Which thickness of a film with (010) faces gives Al2GaN3 (Imm2) a minimum direct gap of 3.82 eV? The tolerance is 0.02 eV. Runs with HSE06@PBE in GPAW settle this. Relaxation of the structures was done separately, with PBEsol. Runs are available only at the following settings: 4.7, 9.4, 14.1 and 18.7 Å.

The first run, at 4.7 Å, gives 3.32 eV. The opening run used the extreme setting at one end. Its value lay below the target. The remaining candidates all lie on one side of it. Of these, 9.4 Å comes next. It yields 3.74 eV. The value moved toward the target without reaching it. The next setting is 18.7 Å. It yields 3.89 eV. The target falls between the runs at 9.4 Å and 18.7 Å. The next run is placed at 14.1 Å. The result is 3.83 eV. This lies within the tolerance, and the search ends.

Every run is listed in the table that follows. The rows keep the order in which the runs were made.

\begin{tabular}{lr}
\hline
thickness (Å) & minimum direct gap (eV) \\
\hline
4.7 & 3.32 \\
9.4 & 3.74 \\
18.7 & 3.89 \\
14.1 & 3.83 \\
\hline
\end{tabular}